## Screening crystals that contain arsenic by shear modulus

The task is to find which of 12 crystals that contain arsenic has a shear modulus of 44 GPa, within 1 GPa. We calculate the shear modulus for one candidate at a time with PBE in GPAW. For each candidate, the mean nearest-neighbour distance is known from previous calculations:

| candidate | mean nearest-neighbour distance (Å) |
|---|---|
| Al3AsP2 (P3m1) | 2.40 |
| Na3Li3As2 (P3m1) | 2.77 |
| Mg3As2 (P-3m1) | 2.69 |
| Zn2SiGeAs4 (I-4) | 2.43 |
| CaMgAsI (Pmm2) | 2.76 |
| LiGaAsI (R3m) | 2.58 |
| Lu2Al2InAs (Amm2) | 2.87 |
| CdPb2As2 (Cmc2_1) | 2.85 |
| GaB2SbAs2 (P3m1) | 2.22 |
| GaAs (wurtzite) | 2.49 |
| AlGa2As3 (P3m1) | 2.49 |
| Sr2TlAsI2 (P-6m2) | 3.34 |

The choice is guided by what earlier results show for crystals that contain arsenic: where the mean nearest-neighbour distance is larger, the shear modulus is mostly lower. First we calculate LiGaAsI and get 16 GPa. The value is below the target, so we go to a smaller mean nearest-neighbour distance. GaB2SbAs2, with 2.22 Å, gives 64 GPa. A straight line through the last two results puts the target at a mean nearest-neighbour distance of about 2.37 Å. Among the remaining candidates, Al3AsP2 comes nearest (2.40 Å), and it gives 44 GPa. That matches the target within the tolerance, and the search ends with this crystal.